We have 13 films that contain fluorine and want one with an ionisation energy of 3.59 eV, give or take 0.20 eV. The ionisation energy is calculated with r2SCAN, using GPAW 26.7.0, for one crystal at a time. Earlier calculations provide the band gap for all candidates, listed here.

<table>
<tr><th>candidate</th><th>crystal structure</th><th>film</th><th>band gap (eV)</th></tr>
<tr><td>BeF2(0001)</td><td>P3_121</td><td>8.8 Å</td><td>7.9</td></tr>
<tr><td>SrF2(111)</td><td>fluorite</td><td>16.6 Å</td><td>7.2</td></tr>
<tr><td>CdF2(111)</td><td>fluorite</td><td>6.2 Å</td><td>4.0</td></tr>
<tr><td>BaClF(100)</td><td>P4/nmm</td><td>4.4 Å</td><td>6.3</td></tr>
<tr><td>NaF(001)</td><td>rock salt</td><td>11.4 Å</td><td>6.6</td></tr>
<tr><td>LuF3(11-20)</td><td>P-3m1</td><td>3.9 Å</td><td>7.3</td></tr>
<tr><td>RbAsF6(11-20)</td><td>R-3</td><td>7.6 Å</td><td>6.7</td></tr>
<tr><td>NaMgF3(001)</td><td>Pnma</td><td>10.7 Å</td><td>6.9</td></tr>
<tr><td>NaBF4(001)</td><td>Cmcm</td><td>10.4 Å</td><td>8.9</td></tr>
<tr><td>BaCdPF(100)</td><td>P4/nmm</td><td>8.7 Å</td><td>1.4</td></tr>
<tr><td>RbNaF2(110)</td><td>P4/mmm</td><td>7.9 Å</td><td>5.2</td></tr>
<tr><td>SrBrF(100)</td><td>P4/nmm</td><td>4.2 Å</td><td>5.5</td></tr>
<tr><td>PbClF(11-20)</td><td>P6_3/mmc</td><td>8.5 Å</td><td>4.3</td></tr>
</table>

Earlier results for films that contain fluorine show that those with a larger band gap mostly have a higher ionisation energy. We use this to guide the choice.

We start with SrBrF(100). Its ionisation energy is 7.38 eV.

That is too high, so we turn to a crystal with a smaller band gap: BaCdPF(100), with 1.4 eV. It gives 3.71 eV.

So this crystal fits the target within the tolerance, and we stop here.